## Dependence of the volume per atom of B2PN (R3m) on biaxial strain in the (0001) plane

The target is a volume per atom of 8.888 Å³ for B2PN (R3m), within 0.020 Å³. The corresponding biaxial strain in the (0001) plane is located by a sequence of PBE calculations in GPAW. Calculations can be carried out only at -1.5, -0.75, 0, +0.75 and +1.5 %.

At +1.5 %, the first calculation yields 9.114 Å³. The current value is too high. It is known that stretching a crystal usually gives it more volume. The search therefore moves to 0 %, which yields 8.878 Å³. This value meets the target of 8.888 Å³ within the tolerance, and no further run is needed. The setting at which the value would be exactly 8.888 Å³ is estimated by interpolation as about +0.064 %.